Which of 11 crystals that contain platinum has a maximum atomic spin moment of 1.181 μB, within 0.040 μB? The maximum atomic spin moment is calculated for one candidate at a time with LDA in GPAW 26.7.0. The geometries were taken from a preceding relaxation with rev-vdW-DF2. Earlier calculations provide the density of states near the Fermi level for every candidate. These values are collected below.

| candidate | structure | DOS within 0.2 eV of the Fermi level (states/eV per atom) |
|---|---|---|
| TiVPtSe6 | P3m1 | 0.430 |
| TiPtTe2Se2 | P-3m1 | 0.670 |
| VPtS4 | P-3m1 | 0.387 |
| CrPtSe4 | P-3m1 | 0.400 |
| ZrVPtSe6 | P3m1 | 0.388 |
| VPtSe4 | P-3m1 | 0.456 |
| VPtSe2S2 | P3m1 | 0.414 |
| VPtTe2Se2 | P-6m2 | 0.778 |
| HfVPtSe6 | P3m1 | 0.365 |
| VPtSe3S | P3m1 | 0.476 |
| PtReSe4 | P3m1 | 0.602 |

For crystals that contain platinum, earlier results indicate that the maximum atomic spin moment is mostly smaller when the density of states near the Fermi level is higher. The search makes use of this.

We start with TiVPtSe6, which gives 1.138 μB.

Because this is too low, the search moves to VPtSe2S2, a crystal with a lower density of states near the Fermi level of 0.414 states/eV per atom. Its result is 1.168 μB.

No further crystals need to be examined, since this one meets the target within the tolerance.